# Finding the strain along [11-20] under uniaxial stress that sets the transverse strain of WMoSe2S2 (P3m1)

Goal: the strain along [11-20] under uniaxial stress where WMoSe2S2 (P3m1)'s transverse strain comes to 0.13 %, within 0.03 %. Calculations are done with GFN1-xTB in tblite. The available settings are -2, -1, +1 and +2 %, and no others.

The calculation at +2 % comes first. It gives -0.30 %.

The value so far is too low. We know that a crystal that is stretched in one direction usually shrinks across it. So the next setting is -1 %. It gives 0.14 %. This is within the tolerance of the target value. We stop here after two runs.